The question is at which biaxial strain in the (001) plane the in-plane stress of Al8Si3C3 (Cm) reaches −3.5 GPa, within 0.4 GPa. Calculations with PET-OMat-S in UPET provide the answer. Only the settings -2, -1, +1 and +2 % can be examined, as the runs are restricted to these values.

The search begins at −1 %, where the value is −1.9 GPa. It is known that more stretching needs more tensile stress. As the result so far was too high, the search continued with −2 %, yielding −3.8 GPa. This is close enough to the target of −3.5 GPa, and the search ended after two runs.